The task is to find which of 12 crystals of four elements has a band gap of 1.1 eV, to within 0.1 eV. Calculations with r2SCAN in VASP give the band gap of one candidate at a time.

Earlier calculations supply the formation energy for all candidates, and the table below lists them.

```
candidate,formation energy (eV/atom)
TaSn2BiO6 (R-3),-1.844
LaAl2FeO6 (P4/mmm),-2.732
MgAl2N2F2 (F-43m),-1.961
YSc2In2N5 (Cmmm),-1.207
BaCa3Pd2O6 (C2),-2.288
HgPbTeSe (P3m1),-0.247
AlIn2Bi2P (I-4m2),-0.100
CoCuAu2Sn4 (P2/m),-0.064
Al3NiCuRu (Amm2),-0.602
KLaSn2O6 (P4/mmm),-2.408
Ga4B2Sb3N3 (Cm),0.059
AlGa4Sb4As (Cm),-0.263
```

Among crystals of four elements, a higher formation energy mostly goes with a smaller band gap, as earlier results show. The search uses this to pick candidates.

The first candidate is AlGa4Sb4As, and its band gap is 0.6 eV. To raise the result, the next candidate is Al3NiCuRu, whose formation energy of -0.602 eV/atom is lower. It gives 0.0 eV. For Al3NiCuRu, the value moves the wrong way despite its formation energy, which shows the limits of the rule of thumb. The search continues. To raise the result, the next candidate is MgAl2N2F2, whose formation energy of -1.961 eV/atom is lower. It gives 1.6 eV. From the last two results, a linear estimate places the target at a formation energy of about -1.536 eV/atom. We choose TaSn2BiO6, whose formation energy of -1.844 eV/atom is nearest, and obtain 2.2 eV. Contrary to the rule of thumb, TaSn2BiO6 takes the result further from the target. The formation energy evidently does not decide everything, and we continue. Since the value is too high, the search moves to YSc2In2N5, whose formation energy is higher at -1.207 eV/atom. Its result is 1.1 eV. This crystal is the one the search looks for, so the search ends.